We want the biaxial strain in the (001) plane that brings the phonon-limited electron mobility at 300 K of GeO2 (rutile) to 349 cm²/(V s), to within 2 cm²/(V s). Calculations with PBEsol in Quantum ESPRESSO are used to find it. For the mobility, the bands were fitted to HSE06 in VASP, and the electron–phonon couplings come from a GGA in Quantum ESPRESSO. The available settings are 0, +0.5, +1 and +1.5 %. Calculations at any other setting cannot be requested.

At 0 %, the first calculation gives 398 cm²/(V s). With the first result too high and the first setting already at the edge of the range, there is only one direction left to search. Running +1 % next gives 370 cm²/(V s). From a straight line through the last two points, the target should lie near +1.75 %. The nearest setting we can use is +1.5 %, and it gives 348 cm²/(V s). That is close enough to 349 cm²/(V s) to fall within the tolerance, and the search stops after three runs.

All runs described so far are summarized below, listed in the order they were performed.

| strain (%) | electron mobility at 300 K (cm²/(V s)) |
|---|---|
| 0 | 398 |
| 1 | 370 |
| 1.5 | 348 |